### Tuning the band gap of GeSnSe2 (Pm) by strain along [010] under uniaxial stress

The question is which strain along [010] under uniaxial stress gives GeSnSe2 (Pm) a band gap of 0.632 eV, allowing 0.008 eV. It is settled by LDA calculations in GPAW. Structural relaxation preceded these calculations and was done with r2SCAN+rVV10. The data cover the settings -1.5, -0.75, 0, +0.75 and +1.5 % and no others.

A first calculation at -1.5 % returns 0.518 eV.

Too low a value at the very first setting, which lies at one end of the range, leaves settings on one side only. Of these, -0.75 % is tried next and gives 0.551 eV.

The last two runs, joined by a straight line, point to roughly +1.09 %. +0.75 % is the closest setting available and yields 0.631 eV.

At +0.75 %, with 0.631 eV, the target of 0.632 eV is met. The search took three runs.